Target: a density of 6.363 g/cm³ for WMoS4 (Pm), within 0.010 g/cm³. The setting varied is biaxial strain in the (001) plane, and each run uses PBE+D3(BJ) in VASP 6.6.1. No settings other than 0, +0.75, +1.5 and +2.25 % are available for calculation.

At +0.75 %, the first result is 6.464 g/cm³. Because stretching a crystal usually lowers its density, a value that is too high points towards +1.5 %. That setting yields 6.393 g/cm³.

The last step helped but did not reach the target. The next run, at +2.25 %, gives 6.324 g/cm³. No setting meets the target. +1.5 % and +2.25 % are neighbours, and 6.363 g/cm³ lies between their results, but neither is within the tolerance. The closest is +1.5 %, at 6.393 g/cm³. A straight line between the two reaches 6.363 g/cm³ at about +1.83 %.